### A target electron–phonon coupling constant among crystals that contain carbon

The task: find one of 13 crystals that contain carbon whose electron–phonon coupling constant is 0.22, within 0.03. We calculate candidates one by one with PBEsol in the unnamed plane-wave code. We already know the Drude plasma energy of every candidate from earlier calculations. Here they are.

| candidate | structure | Drude plasma energy (eV) |
|---|---|---|
| Nb2WCN2 | P-6m2 | 2.577 |
| TaWC | P3m1 | 5.751 |
| TaC | rock salt | 8.287 |
| Zr2C | CdI2 type | 3.220 |
| NbMoSiC | P3m1 | 3.656 |
| HfTiWC3 | P3m1 | 4.326 |
| TiTaCN | P4/mmm | 7.603 |
| V2GeC | R3m | 4.302 |
| ZrHfCN | P3m1 | 4.441 |
| ZrHfCN | P4/mmm | 6.252 |
| Ta2C | CdI2 type | 3.588 |
| Ta2VMoC2 | P3m1 | 4.075 |
| Hf2TiCN2 | P-3m1 | 5.905 |

The choice follows a trend from earlier results for crystals that contain carbon: a higher Drude plasma energy mostly comes with a larger electron–phonon coupling constant.

1. ZrHfCN (P4/mmm) goes first. It gives 0.44.
2. The result lies above the target. The next candidate needs a lower Drude plasma energy. We take Hf2TiCN2 (5.905 eV) and get 0.67.
3. The rule of thumb fails for Hf2TiCN2. Its value moves the wrong way. The Drude plasma energy explains only part of the trend. The search continues. We need a lower value, so we move to a lower Drude plasma energy. NbMoSiC has 3.656 eV and gives 0.87.
4. The result for NbMoSiC moves away from the target. This goes against the rule of thumb. So the Drude plasma energy is not all that counts. The search goes on. We need a lower value, so we move to a lower Drude plasma energy. Nb2WCN2 has 2.577 eV and gives 0.24.

This is the crystal we are looking for, so the search ends.